## Share of C replaced by Ge as a handle on the mean nearest-neighbour distance of Si2C (Pm)

Task: find the share of C replaced by Ge at which the mean nearest-neighbour distance of Si2C (Pm) reaches 2.24 Å, within 0.02 Å. Each trial is a PET-MAD-S 1.6 calculation in UPET. Runs can only be set up at the following settings: 0, 25, 50, 75 and 100 %.

The search begins at 25 %, which gives 1.99 Å. With the result below the target and only one run done, the direction is unclear. A run at 50 % gives 2.11 Å.

A straight line through the last two runs reaches the target at about 77 %. The nearest available setting is 75 %, which gives 2.23 Å. This result lies within the tolerance, and the search ends here.